# Band gap of crystals of space group P1: locating a target value

Which of the 13 crystals of space group P1 has a band gap of 0.74 eV, within 0.10 eV, is found by calculating candidates in turn with PBE in Quantum ESPRESSO.

Earlier calculations give the volume per atom for each candidate, as listed below.

```
candidate    volume per atom (Å³)
TiSi2GeN4O2                  13.6
MgZn3Si4N8                   10.6
Zr3HfS8                      20.8
LaYTa2O8                     12.6
SiGe3N4O2                    13.7
Ti3GeAs4O2                   23.5
Rb                           91.1
Al2In4As5P                   26.8
Zr2N2O                       13.0
Y2AlGa2InN6                  14.1
KLi2AuO2                     16.0
Si3GeN4O2                    12.7
TaNb2VO10                    13.8
```

In earlier results for crystals of space group P1, the volume per atom and the band gap mostly move in opposite directions: a larger volume per atom, a smaller band gap. This trend guides the search among the candidates. The first candidate is LaYTa2O8. Its band gap comes out at 3.00 eV. Too high, so a larger volume per atom is chosen: Al2In4As5P, at 26.8 Å³. Result: 0.33 eV. A straight line through the last two results puts the target at a volume per atom of about 24.6 Å³. Of the remaining candidates, Ti3GeAs4O2 comes nearest (23.5 Å³). It gives 0.00 eV. Ti3GeAs4O2 breaks the rule of thumb: its result is further from the target. Other factors than the volume per atom matter here. The search continues. Since the value is below the target, we move to a smaller volume per atom and take Zr2N2O, whose volume per atom is 13.0 Å³. The result is 1.95 eV. A line through the last two points meets the target at a volume per atom of about 19.5 Å³. Zr3HfS8, with 20.8 Å³, lies closest and yields 0.77 eV. This is the crystal that was looked for. The search took five runs.